Selection of a crystal with a prescribed maximum gap near the Fermi level from nitrogen-doped crystals

This record addresses the following question: which of 11 nitrogen-doped crystals has a maximum gap near the Fermi level of 0.5 eV, within 0.1 eV? The maximum gap near the Fermi level is calculated for one candidate at a time with PBEsol in the unnamed plane-wave code. The change in volume per atom of each candidate is known from earlier calculations and is listed below.

| candidate | crystal structure | defect | change in volume (%) |
|---|---|---|---|
| ZrTi3O8 | P2 | N-doped, cell of 24 atoms | 1.0 |
| ZnO | wurtzite | N-doped, cell of 36 atoms | -0.1 |
| CsCuC2 | P4_2/mmc | N-doped, cell of 32 atoms | -1.1 |
| SiGeO4 | Cmmm | N-doped, cell of 24 atoms | 1.0 |
| Y2TaNbO8 | P1 | N-doped, cell of 24 atoms | 1.1 |
| CdGeP2 | I-42d | N-doped, cell of 32 atoms | -3.2 |
| ScAl3O6 | R3 | N-doped, cell of 40 atoms | 0.6 |
| VAg3O4 | C2/c | N-doped, cell of 32 atoms | -0.8 |
| RbCOF3 | P2_1/c | N-doped, cell of 24 atoms | 1.4 |
| SiC | P6_3mc | N-doped, cell of 32 atoms | -0.5 |
| GeO2 | P4_12_12 | N-doped, cell of 24 atoms | 0.2 |

For nitrogen-doped crystals, earlier results indicate that change in volume per atom and maximum gap near the Fermi level mostly rise together. Candidates with a larger change in volume per atom are therefore expected to have a larger maximum gap near the Fermi level.

1. The first candidate is N-doped SiGeO4, with a maximum gap near the Fermi level of 2.3 eV.
2. As the result exceeds the target, the next candidate should have a smaller change in volume per atom. N-doped CsCuC2, with -1.1 %, yields 1.4 eV.
3. A straight line through the last two results puts the target at a change in volume per atom of about -3.2 %. Of the remaining candidates, N-doped CdGeP2 comes nearest (-3.2 %) and gives 0.5 eV.

As the result falls within the tolerance, this crystal is the one the search was for.